Calculations with Quantum ESPRESSO 7.5 at the PBE level were used to find the pressure for which the density of Fe2Co3Au3 (Pmmm) lies within 0.050 g/cm³ of 14.186 g/cm³. I could run the calculations only at the following settings: 0, 4, 8 and 16 GPa.

I began at 0 GPa, which gave 13.125 g/cm³. It is known that pressure raises the density. Because the current value was too low, this pointed to 4 GPa as the next setting, and the run there gave 13.431 g/cm³. According to a linear estimate, the target lies at about 13.9 GPa. The run at 16 GPa, as close to this as the settings allow, gave 14.189 g/cm³. With this value inside the tolerance, I ended the search, having made three runs.